Which of 12 crystals of space group P3m1 that contain oxygen has a band gap of 3.91 eV, within 0.10 eV? The band gap is calculated for one candidate at a time, with r2SCAN in the unnamed plane-wave code.

Earlier calculations give the formation energy of each candidate. The table lists them.

| candidate | formation energy (eV/atom) |
|---|---|
| SrCeO3 | -3.356 |
| ZnCuO2 | -1.042 |
| CaGeCO | 0.000 |
| Rb2KTa3O9 | -2.862 |
| ZnGeO2 | -1.094 |
| Mg3Zn2HgO6 | -1.985 |
| SrGeCO | 0.133 |
| LaScO3 | -3.602 |
| K3NaTeSeO8 | -1.518 |
| La2Y2Al2O9 | -3.191 |
| MgCd2SnO4 | -1.442 |
| Rb2KNb3O9 | -2.725 |

We can use a trend here. Earlier results for crystals of space group P3m1 that contain oxygen show that the band gap is mostly smaller where the formation energy is higher. This points to the next candidate.

The search begins with SrCeO3. It gives 2.22 eV. The value is below the target. Next is LaScO3, with a lower formation energy of -3.602 eV/atom. It gives 3.97 eV. Close enough. This is the crystal with a result near 3.91 eV, and no more candidates are needed.